## Searching crystals that contain aluminium for a target band gap

The aim is to find, among 13 crystals that contain aluminium, one with a band gap of 4.652 eV (tolerance 0.100 eV). Each candidate is calculated in turn with PBEsol in VASP. The mean nearest-neighbour distance of each candidate is known from earlier calculations and listed below.

```
candidate              mean nearest-neighbour distance (Å)
Sr3Al2Sn2 (Immm)                                      2.97
Al2GaIn3Sb6 (P-4m2)                                   2.71
Sr2TaAlO6 (C2/m)                                      2.08
TaMn6Al3As3 (P-6m2)                                   2.51
TiAlMo (half-Heusler)                                 2.62
Zn3AlPd2Pt2 (Fmm2)                                    2.64
AlGa3O6 (R32)                                         1.91
Al2Ni7Sn2 (P-6m2)                                     2.39
Zn2AlAgTe4 (I-42m)                                    2.64
AlGaIn2SeS3 (Pm)                                      2.44
SrAl2B2O7 (R32)                                       1.55
Al2Ga2Bi2Se9 (Pbam)                                   2.47
YSc3AlInAs6 (Pmm2)                                    2.72
```

For crystals that contain aluminium, earlier results mostly pair a larger mean nearest-neighbour distance with a smaller band gap, and this guides the search.

The first candidate is Al2Ga2Bi2Se9, with a band gap of 0.453 eV.

Since the value is too low, we pick SrAl2B2O7 with its smaller mean nearest-neighbour distance (1.55 Å) and obtain 4.670 eV.

That is within tolerance. This crystal is the one looked for, and the search ends.